# Selecting among films with (100) faces that contain selenium by density of states near the Fermi level

For 9 films with (100) faces that contain selenium, the density of states near the Fermi level is calculated with PBE in Quantum ESPRESSO, candidate by candidate, until one reaches 0.68 states/eV per atom within 0.01 states/eV per atom. The table below collects the mean nearest-neighbour distance of all candidates, as obtained in earlier calculations.

```
candidate,crystal structure,film,mean nearest-neighbour distance (Å)
Ti3SeO5(100),–,"14 Å, Se at the surface",1.989
Nb2GeSe(100),Imm2,3.4 Å,2.578
Co2SeC(100),Pmn2_1,7.0 Å,1.932
Pt3Te2Se4(100),C2/m,13.4 Å,2.543
SrCo2SeC(100),I4mm,5.4 Å,2.136
V2SeO3(100),–,"9 Å, Se at the surface",1.944
Si2SeO3(100),–,"8 Å, Se at the surface",1.880
Ir3Te4Se2(100),–,"10 Å, Se at the surface",2.579
Ti3Nb3Se2O10(100),–,"10 Å, Se at the surface",2.042
```

Earlier results for films with (100) faces that contain selenium show that those with a larger mean nearest-neighbour distance mostly have a higher density of states near the Fermi level. The search uses this to choose the next candidate. The search starts with Ti3Nb3Se2O10(100), which gives 0.50 states/eV per atom. Too low. The next candidate, SrCo2SeC(100), has a larger mean nearest-neighbour distance of 2.136 Å and gives 0.63 states/eV per atom. Since the value is below the target, a crystal with a larger mean nearest-neighbour distance is chosen next. This is Pt3Te2Se4(100), at 2.543 Å, and it gives 0.39 states/eV per atom. Contrary to the rule of thumb, Pt3Te2Se4(100) lies further from the target, which shows that mean nearest-neighbour distance alone does not decide. The search goes on. To raise the result, the search moves to a larger mean nearest-neighbour distance, choosing Ir3Te4Se2(100) (2.579 Å). Its result is 0.68 states/eV per atom. That is within the tolerance, which ends the search with this crystal.